**Identifying a crystal with the required formation energy among crystals of four elements**

From a set of 15 crystals of four elements, a crystal with a formation energy of -2.76 eV/atom is sought, with a tolerance of 0.10 eV/atom. The formation energy is computed for one candidate at a time using MACE-MPA-0 in MACE. The mean nearest-neighbour distance of each candidate is known from earlier calculations and is listed below.

| candidate | structure | mean nearest-neighbour distance (Å) |
|---|---|---|
| VWMoC | P3m1 | 2.3220 |
| NdBi2BrO4 | P4/mmm | 2.4523 |
| HfTiNb2N4 | Pmm2 | 2.1880 |
| LiAuIr2O6 | R3 | 2.0089 |
| La2TiGeO7 | Cmc2_1 | 1.9567 |
| Sr2ZrHfP4 | P-1 | 2.7484 |
| AlGa3AsP3 | R3m | 2.3901 |
| ScAl2InO6 | P2_1/c | 1.8533 |
| HfNiSi2Ge2 | F222 | 2.6697 |
| RbCuAgBr4 | P4_2/mmc | 2.6547 |
| ZnCdHgS3 | P3m1 | 2.4657 |
| LaTiAl2O6 | R32 | 1.9654 |
| Lu2TaAsO8 | Cm | 1.9422 |
| ZrHfPb3O7 | I4mm | 2.1869 |
| Co3PtSiGe3 | Pm | 2.3504 |

For crystals of four elements, previous results indicate that the formation energy is mostly higher where the mean nearest-neighbour distance is larger. The next candidate is chosen on this basis.

1. The first candidate is LiAuIr2O6, whose formation energy comes out as -0.75 eV/atom.
2. Since the result exceeds the target, the next candidate should have a smaller mean nearest-neighbour distance. ScAl2InO6, at 1.8533 Å, is selected and yields -2.75 eV/atom.

This crystal meets the criterion, and no further candidates need to be examined.